# Search over biaxial strain in the (001) plane for a given mean nearest-neighbour distance of Rh (fcc)

For Rh (fcc), we look for the biaxial strain in the (001) plane at which the mean nearest-neighbour distance equals 2.6328 Å within a tolerance of 0.0020 Å. The answer is found by running PBEsol calculations in the unnamed plane-wave code at several settings. Because runs are possible only at -1.5, -0.75, 0, +0.75 and +1.5 %, any setting outside this list lies beyond what the data set can address.

A first calculation at 0 % returns 2.6731 Å.

The result up to here was too high. Given that stretching a crystal usually moves its atoms apart, the appropriate next setting was −1.5 %, and it gave 2.6330 Å. The result falls within the tolerance around the target 2.6328 Å, which ended the search after two runs.